The task is to find which of 10 crystals that contain tellurium has a band gap of 1.81 eV, within 0.06 eV. The band gap is calculated for one candidate at a time with HSE06@PBE in GPAW. Structural relaxation preceded the calculations and was carried out with r2SCAN. The table below gives the known mean atomic mass of every candidate.

```
candidate           mean atomic mass (u)
Ba2WTeO8 (I-4)                      59.5
Bi3SbTe5Se (Cm)                    146.6
Mg3Zn3TeSe3S2 (Pm)                  58.1
MgAlInTe2S2 (C2)                    69.3
ZnCdTe2 (Cm)                       108.2
ZnCd6Te6Se (Cm)                    113.2
Pb4TeSe3 (Pm-3m)                   149.2
Zn4TeSe2S (Cm)                      72.4
Be7HgTe8 (Pm)                       80.3
LaAsTe (Pnma)                      113.8
```

Earlier results show that for crystals that contain tellurium the band gap is mostly smaller when the mean atomic mass is higher. The choice of candidates follows this trend. Starting with ZnCdTe2, the calculated band gap is 1.62 eV. Since the value falls short of the target, the search moves to a lower mean atomic mass and takes Be7HgTe8 (80.3 u). Its result is 1.86 eV. This lies within the tolerance, which identifies this crystal as the one sought.